# Strain along [001] under uniaxial stress as a control of the uniaxial stress in HfSnO4 (Cmmm)

At which strain along [001] under uniaxial stress does the uniaxial stress of HfSnO4 (Cmmm) come to 3.2 GPa, within 0.3 GPa? We answer this with PET-OMat-S calculations in UPET. Calculations are available only at -1, -0.5, +0.5 and +1 %.

We begin at −1 %, which gives −3.4 GPa. It is known that more stretching needs more tensile stress. As the result was too low, the search moved to +0.5 % and obtained 1.6 GPa. Drawing a straight line through the last two results gives about +0.98 % for the target. At +1 %, the nearest setting available, the result is 3.2 GPa. With this, the search for 3.2 GPa is complete after three runs.